**Screening crystals of space group Cm for a target band gap**

The task is to find, among 11 crystals of space group Cm, one whose band gap is 3.78 eV, within 0.20 eV. I calculate candidates one by one with LDA in Quantum ESPRESSO 7.5. The structures come from an earlier relaxation with PBEsol, not with the method used here. Each candidate's mean atomic mass, already known beforehand, is in the table below.

| candidate | mean atomic mass (u) |
|---|---|
| ScAlO3 | 24.0 |
| Al2InBN4 | 29.5 |
| NaLaZrHfO6 | 52.8 |
| Sc2AlGaIn2N6 | 41.7 |
| NaLiAs2Se4 | 62.0 |
| TaNbAl4Ni2 | 62.4 |
| Al6SbAs4P | 51.2 |
| AlInO3 | 38.0 |
| CdHg2Te3 | 149.4 |
| MnCdTe2 | 105.6 |
| Cd4HgSe5 | 104.5 |

Earlier results for crystals of space group Cm show that those with a higher mean atomic mass mostly have a smaller band gap, and I use that to guide the choice.

AlInO3 goes first, at 2.00 eV.

Too low, so I move to a lower mean atomic mass. ScAlO3 has 24.0 u and comes out at 3.89 eV.

That is within the tolerance, so this is the crystal the search was for.